# Selecting one of the crystals of space group C2 by its mean nearest-neighbour distance

We search 15 crystals of space group C2 for a mean nearest-neighbour distance of 1.760 Å, within 0.030 Å. Each candidate is calculated in turn with HSE06 in VASP 6.6.1. We already have the mean atomic mass for every candidate, as follows.

```
candidate,mean atomic mass (u)
Zr2HfTiS4O4,50.1
Al3GaRu2,58.8
Sc2In2P3F3,46.9
MgBe3Ge4P8,36.9
ZnCdCu4Sn2S8,57.9
Zn4Ge2SnPbAs8,83.3
Zr2HfTiS2O6,47.4
Si3Ge3N8,29.6
In2Ag2Te3Se,113.4
In2Cu2TeS3,72.6
CdCu2SnSe2S2,72.5
In2Cu2Te3S,96.4
Cu2GePbSe2S2,78.6
TaNb3Ga4O16,41.4
Ga2Cu2TeS3,61.3
```

For crystals of space group C2, a higher mean atomic mass mostly goes with a larger mean nearest-neighbour distance. The choice of candidate follows this. A first calculation on Ga2Cu2TeS3 gives 2.348 Å. Too high. Next is Si3Ge3N8, whose mean atomic mass is lower at 29.6 u. The result is 1.757 Å. This crystal matches the target. No further candidates are needed.